**Finding the pressure that gives CdPbTeSe (R3m) a chosen minimum direct gap**

For CdPbTeSe (R3m), I searched for the pressure that gives a minimum direct gap of 1.308 eV within 0.004 eV, using calculations with HSE06 in PySCF 2.15.1. All structures were taken from an earlier relaxation with r2SCAN. My calculations are limited to the settings 0, 1.5, 3, 4.5 and 6 GPa.

I started at 6 GPa and got 1.336 eV. The starting setting was already at the limit of the range, and the value was too high, so only one direction was left to search. The run with 4.5 GPa gave 1.320 eV.

The straight line through the two most recent points meets the target at about 3.4 GPa, so I chose 3 GPa as the nearest possible setting. This gave 1.301 eV. So the search ended here. The settings 3 GPa and 4.5 GPa are next to each other, and their results bracket 1.308 eV without either being close enough. I report 3 GPa as the closest, with 1.301 eV. Drawing a straight line between the two results, I estimate that the target would be reached at about 3.6 GPa.